# Search for the share of Cu replaced by Zn that gives AlGaCu2S4 (I-42m) a target distance to the site's neighbours

The question is at which share of Cu replaced by Zn the distance to the site's neighbours of AlGaCu2S4 (I-42m) reaches 2.318 Å, within 0.001 Å. Calculations with PBEsol in the unnamed code answer it. Runs are possible only at the following settings: 0, 6.25, 10 and 25 %.

At 25 %, the first run gives 2.326 Å.

Step one took the extreme setting. The value came out too high. This leaves settings on a single side. 10 % is chosen next. The result is 2.318 Å.

This value is within the tolerance around the target of 2.318 Å. The search is complete after two runs.